**Locating the biaxial strain in the (001) plane at which Ga3In2As5 (Imm2) reaches a set volume per atom**

Find the biaxial strain in the (001) plane for which the volume per atom of Ga3In2As5 (Imm2) is 24.086 Å³, to within 0.030 Å³. The volume per atom comes from LDA calculations in CP2K. The available settings are -2.4, -1.6, -0.8 and 0 %. There are no runs at any other setting.

First run, at 0 %: 24.272 Å³. We know that stretching a crystal usually gives it more volume. With the current value too high, that points to −0.8 %, and the run there gives 24.071 Å³. This lies within the tolerance of the target, and the search is done. Between the runs, interpolation puts exactly 24.086 Å³ at roughly −0.740 %.